There are 15 crystals that contain barium. We need one with a mean nearest-neighbour distance of 2.7162 Å within 0.0500 Å. Each candidate is run separately with LDA in GPAW.

Known mean atomic mass for all candidates:

| candidate | mean atomic mass (u) |
|---|---|
| BaPdAs (P-6m2) | 106 |
| BaClF (half-Heusler) | 64 |
| BaI2 (Pnma) | 130 |
| BaCuAs (P-6m2) | 92 |
| Ba2AgAuAs2 (P-6m2) | 122 |
| BaPd (Cmcm) | 122 |
| BaSrTi2O6 (Fm-3m) | 42 |
| Ba2AgAuSb2 (P-6m2) | 137 |
| BaMg2As2 (P-3m1) | 67 |
| BaSrZr2O6 (P4/mmm) | 50 |
| Ba2ZnWO6 (Fm-3m) | 62 |
| Ba3Pb2 (P4_32_12) | 165 |
| BaAgTeF (P4/nmm) | 98 |
| BaLiP (P-62m) | 58 |
| BaSrZnMoO6 (R-3m) | 48 |

For crystals that contain barium, earlier results show a trend: those with a higher mean atomic mass mostly have a larger mean nearest-neighbour distance. The search uses this.

Run 1 is Ba2AgAuSb2. The mean nearest-neighbour distance comes out at 2.9986 Å. The result is above target. We move to a lower mean atomic mass and pick BaPdAs (106 u). Result: 2.7817 Å. A linear estimate puts the target at about 97 u in mean atomic mass. The nearest candidate left is BaAgTeF, with 98 u. Result: 2.7165 Å. That matches the target of 2.7162 Å. This is the crystal sought.